We want to find the biaxial strain in the (001) plane that brings the in-plane stress of Ni2Pt2Si3Ge (Pm) to 2.08 GPa, with a tolerance of 0.40 GPa, using PBEsol calculations in VASP. Only the settings -1.6, -0.8, +0.8 and +1.6 % are open to calculation, so the search proceeds over this list alone.

The first run, at -0.8 %, gives -2.27 GPa. At this stage the value is too low. It is known that more stretching needs more tensile stress, and so the setting +1.6 % should bring the value closer to the target. The run gives 4.31 GPa. Drawing a straight line through the last two results, we expect the target near +0.79 %. We therefore run at +0.8 %, the closest setting available, and obtain 2.21 GPa. That is close enough to 2.08 GPa to meet the tolerance, and the search is therefore finished.